## Finding the biaxial strain in the (001) plane that gives NbAlPb2O6 (P4/mmm) a set band gap

This section looks at the band gap of NbAlPb2O6 (P4/mmm). We look for the biaxial strain in the (001) plane where it equals 2.398 eV, within 0.009 eV. All runs use HSE06@PBE in GPAW. The relaxation of the structures was done beforehand, with PBE. The runs are limited to -1, 0, +1 and +2 %.

We begin with a run at +2 %. It gives 2.356 eV.

The search started at one end of the range, and the result was too low. That leaves only the settings on one side. I chose +1 % for the next run. The result was 2.404 eV.

This result is within the tolerance. The search took two runs in total.